Goal: find, among 13 crystals of space group Fm-3m, a crystal whose band gap is 0.654 eV give or take 0.100 eV. Method: PBEsol, code: Quantum ESPRESSO, one crystal per run. The table below lists the formation energy of each candidate, taken from earlier calculations.

```
candidate  formation energy (eV/atom)
Ba2LiReO6                     -2.4590
Sr2FeMoS6                     -0.9604
Cs2NaAlH6                     -0.2983
K2HgBiF6                      -2.1627
La2TiNiO6                     -2.8645
Na6MnCl8                      -1.7025
Ca2LiReO6                     -2.3490
Ni3Pd                          0.1402
RbW3                           1.9878
K2MgZnF6                      -2.9317
K2NbBiO6                      -1.8578
Sr2LiReO6                     -2.4435
Ba2YNbO6                      -3.2036
```

Earlier results for crystals of space group Fm-3m show that those with a higher formation energy mostly have a smaller band gap. We use this to guide the choice among the candidates.

We start with K2HgBiF6, which gives 0.000 eV.

The result is below the target. We move to a lower formation energy and pick La2TiNiO6 (-2.8645 eV/atom), which gives 0.711 eV.

That meets the target of 0.654 eV within the tolerance, and the search stops here.